**Dependence of the ionisation energy of Si (diamond) on thickness of a hydrogen-capped film with (001) faces**

This experiment determines, with PBEsol in the unnamed plane-wave code, the thickness of a hydrogen-capped film with (001) faces at which Si (diamond) has an ionisation energy within 0.02 eV of 5.05 eV. The protocol allows calculations at 5.4, 6.8, 8.2 and 9.5 Å and at no intermediate or further settings.

The first run is made at 6.8 Å and gives 5.24 eV. With the result above the target and only one point available, a probe at 8.2 Å follows and yields 5.13 eV. The step went in the right direction but not far enough, so the next run is at 9.5 Å, further on. It gives 5.05 eV. With this result inside the tolerance, the search is concluded.